## Search for a specific substitution energy among point defects in crystals that contain sulfur

Among 10 point defects in crystals that contain sulfur, I looked for one with a substitution energy of 0.6 eV (within 0.1 eV), calculating candidates one by one with PBEsol in VASP 6.6.1.

The change in volume per atom of each candidate is known from earlier calculations and is listed below.

| candidate | crystal structure | defect | change in volume (%) |
|---|---|---|---|
| SnPbSeS | R3m | In-doped, cell of 28 atoms | −0.594 |
| NaInS2 | R-3m | As-doped, cell of 28 atoms | 1.462 |
| Cd3SeS2 | P3m1 | As-doped, cell of 24 atoms | 0.900 |
| Li2GePbS4 | I-42m | Ga-doped, cell of 32 atoms | −0.221 |
| Al2CS | P3m1 | Sn-doped, cell of 36 atoms | 1.553 |
| MgCo2S4 | spinel | As-doped, cell of 28 atoms | 0.987 |
| In2S3 | P6_1 | Ga-doped, cell of 30 atoms | −1.545 |
| Cd4TeSeS2 | P3m1 | Ga-doped, cell of 32 atoms | −0.321 |
| NbS | NiAs type | Te-doped, cell of 36 atoms | 2.447 |
| Ni3S4 | Fd-3m | Cr-doped, cell of 28 atoms | 0.301 |

Among point defects in crystals that contain sulfur, a larger change in volume per atom has generally gone together with a higher substitution energy in earlier results. The selection here is guided accordingly.

For the first candidate, As-doped Cd3SeS2, the substitution energy comes out as 2.2 eV. That is too high, so the next candidate should have a smaller change in volume per atom: In-doped SnPbSeS, at −0.594 %. It gave 0.3 eV. Draw a straight line through the last two points. It reaches the target at a change in volume per atom of roughly −0.358 %. Ga-doped Cd4TeSeS2, at −0.321 %, is the closest match left. It gives 0.6 eV. This is the crystal in question, and the search ends after three runs.